**Biaxial strain in the (001) plane as a control on the band gap of GaAlN2 (P-4m2)**

This search looks for the biaxial strain in the (001) plane that brings the band gap of GaAlN2 (P-4m2) to 2.534 eV within 0.008 eV. All runs use RPBE in ABINIT. The available settings were limited to -2, -1, 0, +1 and +2 %.

The search begins at 0 %, with a result of 2.508 eV. This is too low, and one run does not show which way to go, so a second run is made at +1 %. It gives 2.466 eV. According to a straight line through the two latest runs, the target should be met near -0.6 %. The nearest setting, -1 %, gives 2.550 eV. The search ends without a match. Settings -1 % and 0 % are neighbours and their results bracket 2.534 eV, yet both fall outside the tolerance. Of the two, -1 % comes closest at 2.550 eV. Linear interpolation puts the target at about -0.6 %.

The complete set of runs, in the order in which they were made, is given in the table below.

```
strain (%)	band gap (eV)
0	2.508
1	2.466
-1	2.550
```